Which of 16 crystals that contain aluminium has a Young's modulus of 144 GPa, within 9 GPa? We calculate the Young's modulus one candidate at a time with PBEsol in VASP.

Earlier calculations give the formation energy of each candidate:

| candidate | structure | formation energy (eV/atom) |
|---|---|---|
| AlGaB2N4 | R3m | −0.8482 |
| ScAlIn2N4 | P2/m | −0.6798 |
| BaSrNbAlO6 | F-43m | −3.1205 |
| Al2GaPN2 | Cm | −0.7867 |
| NbAlMoC | P-6m2 | −0.4066 |
| AlGaS3 | R32 | −0.8302 |
| LaAl3Ag2 | P6/mmm | −0.4121 |
| Al2Ni | antifluorite | −0.4417 |
| ScAlO3 | C2/m | −3.3551 |
| Al2InNi3 | P-3m1 | −0.4557 |
| BaTaAlPbO6 | F-43m | −2.7155 |
| Al4P3N | R3m | −0.5645 |
| Al6AsN5 | P31m | −1.1837 |
| AlHgAsSe | R3m | −0.3427 |
| Al5Sb2P3 | I-4m2 | −0.3229 |
| Ca3Al2Si2 | Immm | −0.4413 |

Earlier results for crystals that contain aluminium show that a higher formation energy mostly goes with a lower Young's modulus, which guides the choice.

Ca3Al2Si2 is tried first, with a Young's modulus of 90 GPa.

This is too low, so a crystal with a lower formation energy follows: Al6AsN5 (−1.1837 eV/atom), giving 236 GPa.

Joining the last two results by a straight line gives a formation energy of about −0.7159 eV/atom for the target. ScAlIn2N4, with −0.6798 eV/atom, is nearest and gives 296 GPa.

ScAlIn2N4 departs from the expected trend, moving away from the target. Factors beyond the formation energy matter, and the search continues. Since the value lies above the target, we turn to Al2Ni, whose formation energy is higher at −0.4417 eV/atom. It gives 144 GPa.

This crystal is the one sought, and the search ends.